# Adjustment of pressure to reach a set static permittivity for GaAlN2 (R-3m)

For GaAlN2 (R-3m), the pressure giving a static permittivity of 29.16, to within 0.40, was sought through a series of calculations with PBEsol in VASP. The available settings were limited to 0, 3, 6 and 12 GPa, and no runs were made at other values.

The search began at 12 GPa, where the calculation gave 23.98. The first run, at an extreme setting, had fallen short of the target. With only one direction open, 3 GPa came next. Its result was 28.14. The straight line through the two most recent results crossed the target near 0.8 GPa. At 0 GPa, the nearest available setting, the result was 30.05. 0 GPa and 3 GPa were neighbouring settings, and the target of 29.16 lay between their results, but neither result was within the tolerance. The closer one came from 0 GPa, with 30.05. A straight line between the two results reached 29.16 at about 1.4 GPa.